The minimum direct gap of Ti2ZnGeO6 (R3) as a function of the biaxial strain in the (0001) plane

The question is this. At which biaxial strain in the (0001) plane does the minimum direct gap of Ti2ZnGeO6 (R3) reach 1.59 eV, within 0.01 eV? Calculations with PBE in CP2K 2026.2 will answer it. Each structure had first been relaxed with a different method, r2SCAN. Calculations are available only at the following settings: -3, -2, -1 and 0 %.

The first setting is -2 %. It gives 1.64 eV.

The value is above the target. The direction to move is not yet known, so we try -3 %. The result is 1.59 eV. That value falls within the tolerance, and the search stops here.